Exercise: setting the volume per atom of Ag2S (Cmcm) by changing the biaxial strain in the (001) plane

At which biaxial strain in the (001) plane does the volume per atom of Ag2S (Cmcm) reach 20.333 Å³, within 0.007 Å³? We answer this with r2SCAN calculations in VASP. You can only run the calculation at the following settings: -1.5, -1, -0.5 and 0 %.

Our first run is at -1.5 %. The result is 20.249 Å³.

At this point the result is too low, and stretching a crystal usually gives it more volume. The search therefore continues with -0.5 %, which yields 20.331 Å³.

The result is within the tolerance, and the search is finished after two runs.